**Determination of the biaxial strain in the (0001) plane at which Sc4InN5 (R-3m) attains a specified band gap**

Calculations with PBE, carried out in VASP, were used to determine the biaxial strain in the (0001) plane at which the band gap of Sc4InN5 (R-3m) equals 0.25 eV within 0.01 eV. Results exist for the settings -3, -2, -1 and 0 % only. Intermediate settings were not computed.

A first calculation at 0 % gives 0.48 eV. The search began at the end of the range of settings. That result exceeded the target, which leaves settings in only one direction. Accordingly, −2 % followed, with a result of 0.34 eV. On a straight line through the last two results, the target lies at approximately −3.3 %. At −3 %, the closest available setting, the value is 0.26 eV. With this result the target of 0.25 eV is met within the tolerance, and the search ends.